# Searching crystals of space group P3m1 for a target effective hole mass

Which of 13 crystals of space group P3m1 has an effective hole mass of 0.641 mₑ, within 0.090 mₑ? We calculate the effective hole mass for one candidate at a time, with PBEsol in FLEUR MaX-R8.1. The geometries are those relaxed with PBE, not with the method used for the values. The table below shows the minimum direct gap for each candidate, taken from earlier calculations.

| candidate | minimum direct gap (eV) |
|---|---|
| CdPbTe2 | 1.2 |
| SrCeO3 | 2.0 |
| ZnBeS2 | 3.0 |
| Zn2CdHgS4 | 0.6 |
| CdPbSe2 | 1.4 |
| Zn2CdSe3 | 0.6 |
| Zn2CdTe3 | 0.6 |
| Al3As2P | 1.9 |
| ScAl2InN4 | 1.6 |
| ScGaN2 | 2.1 |
| ScBN2 | 2.0 |
| AlB3N4 | 4.8 |
| MgZn2CdO4 | 0.4 |

The choice follows a trend from earlier results for crystals of space group P3m1: a larger minimum direct gap mostly comes with a larger effective hole mass.

1. The search begins with ScAl2InN4, at an effective hole mass of 0.799 mₑ.
2. Too high. CdPbSe2 has a smaller minimum direct gap, 1.4 eV. Its result is 0.634 mₑ.

This crystal meets the target. No further calculation is needed.